### Finding the pressure that gives Mg (hcp) a set lattice parameter c

The aim is to find the pressure that gives Mg (hcp) a lattice parameter c of 5.0696 Å, to within 0.0200 Å. We run calculations with RPBE+D3 in GPAW 26.7.0 to find it. The runs are limited to 0, 2, 4 and 8 GPa.

The first result, at 0 GPa, is 5.2043 Å.

The value so far is too high. We know that pressure usually shortens the lattice parameters. So the next run used 4 GPa. It gave 5.0248 Å.

The target lies between the results at 0 GPa and 4 GPa. So the next run is at 2 GPa, between the two. It gives 5.1052 Å.

Between 2 GPa and 4 GPa there is no other setting. The target of 5.0696 Å lies between their results, but neither is within the tolerance. The closest is 2 GPa, with 5.1052 Å. A linear estimate gives about 2.9 GPa.